## Minimum optical phonon frequency as the selection criterion among crystals that contain gallium

This search looked for a minimum optical phonon frequency of 98.31 cm⁻¹, within 5.00 cm⁻¹, among 10 crystals that contain gallium. The minimum optical phonon frequency was computed candidate by candidate with PBEsol in SIESTA.

Earlier calculations had already given the bulk modulus for every candidate. These values are shown in the table.

| candidate | bulk modulus (GPa) |
|---|---|
| ZnGa4CdO8 (F-43m) | 178.7 |
| GaInAs2 (R3m) | 59.9 |
| Ga2CS (P3m1) | 91.1 |
| YGaN2 (P-4m2) | 131.8 |
| AlGa2SbAs2 (P3m1) | 62.0 |
| GaInAs2 (P3m1) | 59.7 |
| GaInBiAs (Pmm2) | 47.3 |
| GaInO3 (P6_3/mmc) | 180.4 |
| Sc2AlGaO6 (R3) | 185.2 |
| KGaIn2 (F-43m) | 29.1 |

The search drew on earlier results for crystals that contain gallium, in which a higher bulk modulus mostly coincided with a higher minimum optical phonon frequency. Candidate 1, ZnGa4CdO8, gave a minimum optical phonon frequency of 122.22 cm⁻¹. Too high. A lower bulk modulus was sought, and YGaN2, at 131.8 GPa, gave 157.65 cm⁻¹. With YGaN2 the result moved away from the target, contrary to the rule of thumb. More than the bulk modulus was involved, so the search went on. Since the value exceeded the target, AlGa2SbAs2 was chosen for its lower bulk modulus of 62.0 GPa. Its result was 46.01 cm⁻¹. Linear estimate of the bulk modulus at the target: about 94.7 GPa. Nearest remaining candidate: Ga2CS (91.1 GPa). Result: 98.83 cm⁻¹. This was the crystal sought, and the search for 98.31 cm⁻¹ ended after four runs.